Here the target is a band gap of 3.084 eV for NaNO3 (R-3c), within 0.009 eV, and the quantity we vary is the pressure. Calculations are done with PW91 in GPAW. Before the calculations, all structures were relaxed with a different method, PBE. Keep in mind that calculations are available only at 0, 1.5, 3 and 6 GPa, so the answer has to be one of these settings.

At 0 GPa, the first calculation yields 3.011 eV.

A value that is too low at an extreme setting leaves only one direction open. Accordingly, 1.5 GPa was examined next, and it gave 3.040 eV.

From the last two runs, a linear estimate gives roughly 3.8 GPa. The closest available choice is 3 GPa, where we find 3.067 eV.

We moved in the right direction but fell short, so the next run is at 6 GPa, further on. It gives 3.114 eV.

Between 3 GPa and 6 GPa there is no further setting to try, and neither of them is within the tolerance of the target, which lies between their results. The best we can report is 3 GPa, giving 3.067 eV. If we draw a straight line between the two results, it crosses 3.084 eV near 4.1 GPa.